### Pressure and the Fermi velocity of Ni3Pd (Fm-3m)

At which pressure does the Fermi velocity of Ni3Pd (Fm-3m) reach 2.39 ×10⁵ m/s, within 0.01 ×10⁵ m/s? Calculations with PBE in SIESTA 5.4.2 answer this. A separate relaxation with PBEsol gave the crystal structures used here. The calculations can be done at 0, 3, 6 and 12 GPa only.

A first run at 0 GPa gives 2.32 ×10⁵ m/s. The search started from an extreme setting. That run gave a value that was too low. All remaining settings therefore lie on one side. The next choice was 6 GPa, which gave 2.39 ×10⁵ m/s. This meets the target of 2.39 ×10⁵ m/s within the tolerance. The search ends after two runs.